### Search for the strain along [0001] under uniaxial stress that gives NaLiNb2O6 (R3) a target transverse strain

At which strain along [0001] under uniaxial stress does NaLiNb2O6 (R3) have a transverse strain of −0.59 %? A deviation of up to 0.07 % is accepted. The search uses PBE calculations run in VASP 6.6.1. The set of accessible settings is limited to -3, -1.5, +1.5 and +3 %.

At −3 %, the first run gives 0.72 %. The current value is too high. It is known that a crystal that is stretched in one direction usually shrinks across it. The next setting is chosen on that basis. The run uses −1.5 %. It gives 0.35 %.

The last two results define a straight line. It meets the target near +2.3 %. The next run is at +3 %, the nearest available setting, and gives −0.62 %. This matches the target of −0.59 % closely enough. The search ends.